A search for a set band gap across crystals that contain tin

Goal: pick, from 15 crystals that contain tin, a crystal with a band gap of 3.623 eV within 0.100 eV. The band gap comes from HSE06 runs in VASP, one candidate at a time. A prior r2SCAN relaxation fixes the structures used here.

We have the mean atomic mass for all candidates in advance, as listed here.

| candidate | structure | mean atomic mass (u) |
|---|---|---|
| SrSnO3 | I4/mcm | 51 |
| Ti2SnPb3O9 | P4mm | 65 |
| SnTe | NiAs type | 123 |
| ZrHfSnS6 | P3m1 | 65 |
| Cu4Hg2GeSnS8 | Amm2 | 69 |
| TaAlSn2O6 | Fm-3m | 54 |
| SiSnAs2 | I-42d | 74 |
| SnO2 | Fd-3m | 50 |
| GeSnBiSb3Te8 | Pm | 128 |
| Si5Sn3Pb6 | R3m | 124 |
| Sn4TeSe2S5 | Cm | 77 |
| GeSn2N4 | P2_1/m | 52 |
| Mg2GeSnO6 | Cc | 34 |
| Ge5SnTeSe5 | P3m1 | 84 |
| CdSnSb2 | Pmn2_1 | 119 |

Earlier results show a trend within crystals that contain tin. A higher mean atomic mass mostly comes with a smaller band gap, which points to the next candidate.

We start with GeSn2N4, which gives 1.891 eV. Too low. The next choice is Mg2GeSnO6, with a lower mean atomic mass of 34 u, and it returns 3.838 eV. That is too high, so the next candidate has a higher mean atomic mass: SnO2, at 50 u. It gives 3.616 eV. SnO2 lands at 3.616 eV, within tolerance, and ends the search after three runs.